Here the target is a volume per atom of 22.603 Å³, within 0.700 Å³. There are 14 crystals that contain tellurium to choose from. We work through them one at a time with SevenNet-0 in SevenNet 0.13.0.

The mean atomic mass of each candidate is known in advance. Here it is.

```
candidate       structure  mean atomic mass (u)
MnTe                 R-3m                  91.3
Zn2AlCuTe4            I-4                  91.5
CoTe2                Pa-3                 104.7
ZnCd2Te3            P-3m1                 112.2
MgSn2Pb2Te2Se3         Cm                 116.8
KTeCN                Pbcm                  48.2
Sc2GaSbTe5Se           Pm                  99.8
Ge2Sb2Te3Se2           Cm                 103.3
W2MoTeO12            Pmmm                  49.0
Sc2BiSbTe4Se2          Pm                 108.9
Sr2NiTeO6          P4/mbm                  45.8
MgAg2SiTe4           Aem2                  97.3
Mg4Te2SeS            C2/m                  57.9
MgAg2SiTe4          I-42m                  97.3
```

Earlier results for crystals that contain tellurium show a pattern. Those with a higher mean atomic mass mostly have a larger volume per atom. This guides our choice.

Zn2AlCuTe4 comes first. Its volume per atom is 28.761 Å³. A lower mean atomic mass should bring the value down. So we try Mg4Te2SeS, at 57.9 u. The result is 23.068 Å³. That matches 22.603 Å³. The search ends after two runs.